## Hunting through films with (10-11) faces for a target ionisation energy

Among 14 films with (10-11) faces, I looked for an ionisation energy of 4.159 eV to within 0.200 eV, calculating one candidate at a time with HSE06@PBE in GPAW. I used crystal structures that had already been relaxed with PBEsol. For each candidate, the band gap is known from earlier calculations. Here are the values.

<table>
<tr><th>candidate</th><th>crystal structure</th><th>film</th><th>band gap (eV)</th></tr>
<tr><td>La2O3(10-11)</td><td>P-3m1</td><td>11.8 Å</td><td>2.16</td></tr>
<tr><td>Ga2O3(10-11)</td><td>R-3c</td><td>6.2 Å</td><td>4.45</td></tr>
<tr><td>C(10-11)</td><td>R-3</td><td>13.4 Å, H-capped</td><td>3.68</td></tr>
<tr><td>NaNbO3(10-11)</td><td>R-3</td><td>17.7 Å</td><td>5.82</td></tr>
<tr><td>Al2O3(10-11)</td><td>R-3c</td><td>5.9 Å</td><td>6.87</td></tr>
<tr><td>GaInO3(10-11)</td><td>R-3</td><td>8.6 Å</td><td>2.75</td></tr>
<tr><td>Li2ZrN2(10-11)</td><td>P-3m1</td><td>7.5 Å</td><td>2.17</td></tr>
<tr><td>SrSb2O6(10-11)</td><td>P-31m</td><td>14.0 Å</td><td>3.95</td></tr>
<tr><td>AlGaO3(10-11)</td><td>R-3</td><td>16.1 Å</td><td>4.58</td></tr>
<tr><td>SrCd2As2(10-11)</td><td>P-3m1</td><td>6.8 Å</td><td>1.38</td></tr>
<tr><td>Li2SnN2(10-11)</td><td>P-3m1</td><td>5.0 Å</td><td>2.12</td></tr>
<tr><td>CaCd2Sb2(10-11)</td><td>P-3m1</td><td>7.1 Å</td><td>1.40</td></tr>
<tr><td>Si(10-11)</td><td>P6_3/mmc</td><td>10.3 Å, H-capped</td><td>1.52</td></tr>
<tr><td>Y2TeO6(10-11)</td><td>R-3</td><td>4.9 Å</td><td>4.68</td></tr>
</table>

Earlier results for films with (10-11) faces show that those with a larger band gap mostly have a higher ionisation energy, and I used this to guide my choice.

The search opens with Si(10-11), whose ionisation energy turns out to be 4.981 eV. The value is too high, so the next candidate has a smaller band gap: SrCd2As2(10-11), at 1.38 eV, giving 4.231 eV. That meets the target of 4.159 eV, so this crystal is the one.